This study identifies, by calculation, the shear strain between [1-100] and [11-20] required for the mean nearest-neighbour distance of Sb2Te3 (R-3m) to equal 3.0304 Å within 0.0010 Å. All runs use MACE-MPA-0+D3(BJ) as implemented in MACE. Runs are available exclusively at 0, +1.2, +2.4 and +3.6 %, and no intermediate settings were examined.

An initial run at 0 % yields 3.0373 Å.

With the extreme setting yielding an excessive value in the first run, the remaining candidates all lie on a single side. The subsequent calculation at +1.2 % returns 3.0301 Å. Agreement with 3.0304 Å is thus achieved within the tolerance, concluding the search after two runs.